Matching a target effective hole mass within a set of crystals with the rock-salt structure

In this protocol the effective hole mass of 13 crystals with the rock-salt structure is calculated one crystal after the other with PBEsol in FLEUR until one of them reaches 0.494 mₑ within 0.040 mₑ. The following table lists the band gap of each candidate, as known from earlier calculations.

| candidate | band gap (eV) |
|---|---|
| MgSe | 1.77 |
| SrO | 3.20 |
| MgO | 4.65 |
| PbTe | 0.64 |
| LiCl | 6.32 |
| NaH | 3.61 |
| BaTe | 1.47 |
| RbBr | 4.21 |
| CaO | 3.54 |
| SrSe | 2.05 |
| AlN | 4.47 |
| MgS | 2.73 |
| KCl | 5.10 |

For crystals with the rock-salt structure, earlier results indicate that a larger band gap mostly comes with a larger effective hole mass, so the next candidate is picked accordingly.

We begin with PbTe, and the calculation gives 0.100 mₑ.

The result is below the target, so we continue with SrSe, a candidate with a larger band gap (2.05 eV), and obtain 0.403 mₑ.

From the last two results on a straight line, the target lies at about 2.47 eV in band gap. The run on MgS (2.73 eV) gives 0.483 mₑ.

This crystal thus meets the target within the tolerance, which concludes the search after three runs.